Finding a target effective electron mass among crystals of space group R-3m

This search goes through 10 crystals of space group R-3m to find one with an effective electron mass of 0.81 mₑ within 0.02 mₑ. Candidates are calculated one by one using LDA in VASP 6.6.1. The table below lists the band gap of each candidate, taken from earlier calculations.

```
candidate  band gap (eV)
AgBiF4               2.1
SiSn3S8              0.6
RbKSn2O3             0.8
ScInN2               1.8
NaTlS2               0.6
RbKPb2O3             1.4
MgZn3C4N8            1.8
CsYTe2               1.0
Sc4InN5              0.3
Mg5Te3Se2            0.4
```

The choice is guided by what earlier results show for crystals of space group R-3m: where the band gap is larger, the effective electron mass is mostly larger as well. For RbKPb2O3, the first crystal we try, the result is 0.29 mₑ. We are below the target. The next crystal, ScInN2, has a larger band gap (1.8 eV) and gives 0.70 mₑ. That is too low, so we move to a crystal with a larger band gap: AgBiF4, at 2.1 eV. It gives 0.80 mₑ. This is the one we were looking for, found after three runs.